Among 11 films that contain yttrium, we look for a surface energy of 1.30 J/m² within 0.09 J/m². Candidates are run one after another with LDA in VASP 6.6.1.

From earlier calculations, the mean nearest-neighbour distance of every candidate is already known:

```
candidate      crystal structure    film  mean nearest-neighbour distance (Å)
LaYSc2O6(010)                 Cm   5.1 Å                                2.024
YSn3(111)             Cu3Au type   5.3 Å                                3.176
YAs(001)               rock salt  17.5 Å                                2.823
YAgSe2(11-20)               P3m1   6.2 Å                                2.576
LaYO3(010)                P2_1/m   7.5 Å                                2.202
LuYN2(110)                P4/mmm   9.5 Å                                2.283
YSc2N3(10-10)              P-3m1   5.6 Å                                2.009
YClO(101)                 P4/nmm   9.9 Å                                2.367
LaY(11-20)               WC type   8.9 Å                                3.427
YAlO3(11-20)                P3m1   8.3 Å                                1.866
YB4(100)                  P4/mbm   7.0 Å                                1.839
```

The choice is guided by earlier results for films that contain yttrium: where the mean nearest-neighbour distance is larger, the surface energy is mostly lower. We start with YSn3(111), which gives 0.70 J/m². Too low. Moving to a smaller mean nearest-neighbour distance, we try YAs(001) (2.823 Å) and get 0.85 J/m². With the result too low, we turn to YClO(101), which has a smaller mean nearest-neighbour distance (2.367 Å). Result: 1.15 J/m². The linear estimate from the last two results is a mean nearest-neighbour distance of about 2.139 Å. LaYO3(010), with 2.202 Å, is nearest among those left and gives 1.36 J/m². With this result, the crystal that was looked for is found after four runs.